Searching among crystals that contain tungsten for a given formation energy

The task is to find, among 11 crystals that contain tungsten, one whose formation energy is −2.19 eV/atom within 0.03 eV/atom. Candidates are calculated one by one with PBE, using GPAW. For every candidate the mean nearest-neighbour distance is already known from earlier calculations. The table below collects these values.

```
candidate	structure	mean nearest-neighbour distance (Å)
WMo7N8	P3m1	2.146
NbW	P2_1/m	2.777
TaWCN	Pmm2	2.203
NbWO4	Pmmm	2.005
TaWMoAs3	P3m1	2.578
WSnTe8	P422	2.886
ZrWS2	Pmm2	2.532
W4Si5Ge3	Cm	2.626
AlCo6W	P-6m2	2.502
Ni2WMo2	C2/m	2.604
TiWCN	R3m	2.136
```

In the search that follows, one guide is the trend seen earlier for crystals that contain tungsten: where the mean nearest-neighbour distance is larger, the formation energy is mostly higher as well. For WSnTe8, the first candidate, the calculation gives 0.05 eV/atom. Above the target as it is, this result calls for a crystal with a smaller mean nearest-neighbour distance. The choice falls on NbWO4, with 2.005 Å, which gives −2.17 eV/atom. With this result inside the tolerance, the search among the crystals stops here.